### Finding the pressure at which ZrWMo2N4 (P2/m) reaches a target lattice parameter b

The question: at which pressure does the lattice parameter b of ZrWMo2N4 (P2/m) reach 2.915 Å, within 0.001 Å? We answer it with r2SCAN calculations in VASP 6.6.1. The setting is limited to a fixed set. It can take 0, 1.5, 3 and 4.5 GPa, and nothing in between.

Starting at 0 GPa gives 2.925 Å.
So far the value is too high. Physics helps here: pressure usually shortens the lattice parameters. The next run therefore uses 3 GPa and gives 2.915 Å.
This is within the tolerance. The search ends after two runs.